To find the biaxial strain in the (001) plane at which the strain normal to the plane of Ba2TiSnO6 (Amm2) comes to 0.6 % (within 0.1 %), I did a series of PET-MAD-S 1.6 calculations with UPET 0.3.1. Runs are possible at -1, -0.5, +0.5 and +1 % and at no setting in between.

At +0.5 %, the first result was -0.3 %. With the current value too low, and given that a crystal that is stretched in a plane usually gets thinner across it, the sensible next step was -0.5 %. It produced 0.3 %. A straight line through the last two runs reaches the target at about -1.00 %. The nearest setting available is -1 %, which gave 0.6 %. That was close enough, so the search ended after three runs.